# The strain along [0001] under uniaxial stress at which ZrTiPb2O6 (R3m) attains a specified volume per atom

At which strain along [0001] under uniaxial stress does the volume per atom of ZrTiPb2O6 (R3m) reach 13.43 Å³, within 0.01 Å³? This is determined here through PET-MAD-S 1.6 calculations in UPET. The runs were restricted to -3, -2, -1 and 0 %, and no other settings can be evaluated.

The first run, at 0 %, gives 13.51 Å³. At this stage the result is too high. It is known that stretching a crystal usually gives it more volume. The search therefore moves to −2 %, where the value is 13.35 Å³. A straight line through the last two runs reaches the target at about −1.0 %. The nearest available setting, −1 %, gives 13.43 Å³. This meets the target within the tolerance. The search concludes after three runs.